### Finding the biaxial strain in the (100) plane that gives MgZnSe2 (P-4m2) a target volume per atom

We search for the biaxial strain in the (100) plane that sets the volume per atom of MgZnSe2 (P-4m2) to 25.48 Å³ within 0.02 Å³. Each run uses LAK in VASP. Calculations are available only at -0.5, 0, +0.5 and +1 %.

At 0 %, the first calculation yields 25.15 Å³.

The result to date is too low. The next step follows from the fact that stretching a crystal usually gives it more volume. Setting +0.5 % gives 25.31 Å³.

The last two runs define a straight line. This line meets the target at about +1.03 %. We use +1 %, the nearest available setting, and obtain 25.47 Å³.

The search is complete after three runs, as this result lies within the tolerance.